At which biaxial strain in the (010) plane does the mean nearest-neighbour distance of CaCdPtSn (Amm2) come to 2.862 Å? The answer is found by calculations with MACE-MPA-0 in MACE 0.3.16. A deviation of up to 0.003 Å is accepted. The available settings are limited to -3, -1.5, 0, +1.5 and +3 %.

A first calculation is made at 0 %. It returns 2.834 Å. The value so far is too low. Since stretching a crystal usually moves its atoms apart, the next setting is taken from the side this points to. That setting is +1.5 %. It gives 2.850 Å.

The last two results define a straight line. This line meets the target at about +2.6 %. The next run uses the nearest setting, +3 %, and gives 2.862 Å. The result matches the target of 2.862 Å within the tolerance. No further runs are needed.